### Locating a chosen volume per atom within crystals that contain scandium

Among 9 crystals that contain scandium, I searched for one whose volume per atom equals 13.43 Å³ to within 0.30 Å³, using SevenNet-0 calculations in SevenNet, one candidate at a time.

I used the already known mean atomic masses of the candidates, collected in the following table.

| candidate | structure | mean atomic mass (u) |
|---|---|---|
| ScAuTe2 | R-3m | 124.28 |
| YSc3In4N8 | P3m1 | 49.69 |
| ScAl3 | Cu3Au type | 31.48 |
| Sc3Al2InN6 | P3m1 | 32.31 |
| ScAlN2 | P4/mmm | 24.99 |
| Sc4Se3O3 | P2/m | 46.47 |
| ScTaO4 | P2_1 | 48.32 |
| LuScTaNbO8 | P2 | 51.81 |
| Sc3GaO6 | R32 | 30.06 |

Earlier results for crystals that contain scandium show that those with a higher mean atomic mass mostly have a larger volume per atom. I used this to guide the choice of the next candidate.

Starting with Sc4Se3O3, I obtain 19.38 Å³.

To bring the result down, I turned to ScAlN2, which has a lower mean atomic mass of 24.99 u. Its result is 10.13 Å³.

Linearly, the last two results suggest a mean atomic mass of roughly 32.65 u. The nearest remaining candidate, Sc3Al2InN6 (32.31 u), gives 13.50 Å³.

With this result, the crystal meets the target value 13.43 Å³, and no further candidates were needed.